The question: which of 9 crystals that contain carbon has a net spin moment per atom of 1.69 μB, within 0.10 μB? The net spin moment per atom is calculated with PBE+U in VASP, for one candidate at a time. Each candidate's volume per atom is already known from earlier work. Here they are.

```json
[
  {"candidate": "EuGdReC2 (Pnma)", "volume per atom (Å³)": 18.47},
  {"candidate": "GdAu4C4 (P4_2/nnm)", "volume per atom (Å³)": 19.31},
  {"candidate": "Gd2CO5 (Cmcm)", "volume per atom (Å³)": 13.02},
  {"candidate": "FePbCO4 (Cmce)", "volume per atom (Å³)": 13.46},
  {"candidate": "GdWC2 (Pnma)", "volume per atom (Å³)": 13.43},
  {"candidate": "Gd2CoC4 (Ibam)", "volume per atom (Å³)": 13.47},
  {"candidate": "Gd3Co3C (Fd-3m)", "volume per atom (Å³)": 18.26},
  {"candidate": "GdMoC2 (Pnma)", "volume per atom (Å³)": 13.38},
  {"candidate": "Gd6Mg23C (Fm-3m)", "volume per atom (Å³)": 24.30}
]
```

Among crystals that contain carbon, a larger volume per atom mostly goes with a larger net spin moment per atom. We use this to choose the next candidate.

We begin with Gd3Co3C. It gives 2.65 μB. This is above the target. Next comes Gd2CoC4, whose volume per atom is smaller: 13.47 Å³. It gives 2.09 μB. Too high. The next candidate should have a smaller volume per atom. We take Gd2CO5 (13.02 Å³), which gives 0.00 μB. That is too low. So we pick a crystal with a larger volume per atom: FePbCO4, whose volume per atom is 13.46 Å³. It gives 0.00 μB. After four runs, the search stops without finding the crystal. The results and the guiding rule point to a volume per atom between 13.46 Å³ and 13.47 Å³. No candidate left untried lies in that interval. The nearest was Gd2CoC4, with 2.09 μB.